### Biaxial strain in the (0001) plane as a means of setting the in-plane stress of Mn5Si3 (P6_3/mcm)

This entry records the search for the biaxial strain in the (0001) plane at which the in-plane stress of Mn5Si3 (P6_3/mcm) reaches -8.9 GPa, within 2.0 GPa. Each run is an r2SCAN calculation performed in VASP 6.6.1. Calculations are available only at the following settings: -3, -1.5, +1.5 and +3 %.

The first run, at -3 %, gives -17.5 GPa. So far the result is too low. It is known that more stretching needs more tensile stress. The search therefore moves to +1.5 %, which yields 7.8 GPa. A linear estimate based on the last two results places the target near -1.5 %. The closest setting that can be used is -1.5 %, and it yields -8.6 GPa. This lies within the tolerance around the target of -8.9 GPa, and the search ends after three runs.